We search 12 crystals that contain zirconium for a heat capacity at 300 K of 24.41 J/(K·mol of atoms), within 0.30 J/(K·mol of atoms). One candidate is calculated at a time, with PBEsol in VASP.

Below is the mean nearest-neighbour distance for each candidate. These values come from earlier calculations.

| candidate | structure | mean nearest-neighbour distance (Å) |
|---|---|---|
| ZrPdSi | Pnma | 2.560 |
| Zr2HfN3 | I4/mmm | 2.238 |
| Zr3HfO8 | I-42m | 2.068 |
| ZrRuSb | half-Heusler | 2.715 |
| ZrHfSi2O8 | I-4m2 | 1.713 |
| ZrPtGe | half-Heusler | 2.656 |
| Zr3TiNi4Sn4 | P-43m | 2.595 |
| Zr3Al | Cu3Au type | 3.062 |
| Lu2ZrB6 | R-3m | 2.075 |
| ZrCdO3 | R-3 | 2.085 |
| ZrP | rock salt | 2.618 |
| ZrOs | CsCl type | 2.813 |

Among crystals that contain zirconium, a larger mean nearest-neighbour distance mostly goes with a higher heat capacity at 300 K. Earlier results show this, and the search uses it.

1. First we calculate ZrPdSi. The heat capacity at 300 K is 22.80 J/(K·mol of atoms).
2. This is too low. So a crystal with a larger mean nearest-neighbour distance is next: ZrOs, with 2.813 Å. It gives 23.90 J/(K·mol of atoms).
3. Linear estimate: a mean nearest-neighbour distance of about 2.930 Å. Nearest remaining candidate: Zr3Al (3.062 Å). Result: 24.26 J/(K·mol of atoms).

This crystal meets the target of 24.41 J/(K·mol of atoms). The search ends here.